### Finding the biaxial strain in its plane that gives SnSe (single layer) a chosen ionisation energy

We want to know at which biaxial strain in its plane the ionisation energy of SnSe (single layer) reaches 4.91 eV, within 0.02 eV. We answer this with HSEsol calculations in VASP. The structures were not relaxed with the method used for these calculations. They come from an earlier relaxation with PBE. Runs are available at 0, +0.75, +1.5 and +2.25 % and at no other settings.

At 0 %, the starting point, the calculation yields 4.69 eV. With the starting setting at the edge of what is available and its result below the target, the search can only proceed in one direction. It moves to +1.5 %, where the calculation returns 4.92 eV.

That is within the tolerance, and the search stops here, after two runs in total. Interpolation between the runs puts the setting for 4.91 eV itself at about +1.435 %.